The question here is at which biaxial strain in its plane the effective hole mass of ZnHgBr4 (single layer) reaches 0.951 mₑ, within 0.010 mₑ. We answer it with PBEsol calculations in ABINIT 10.8.3. Runs can be done at 0, +1.2, +2.4 and +3.6 %, but not at any setting in between or beyond.

The first run, at 0 %, gives 0.740 mₑ. Starting at one end of the range gave a value below what we want. From here the search can only go one way, so we try +2.4 %. The result is 0.865 mₑ. A straight line through the last two runs reaches the target at about +4.1 %. The nearest available setting is +3.6 %, which gives 0.948 mₑ. That falls close enough to 0.951 mₑ, and the search is done.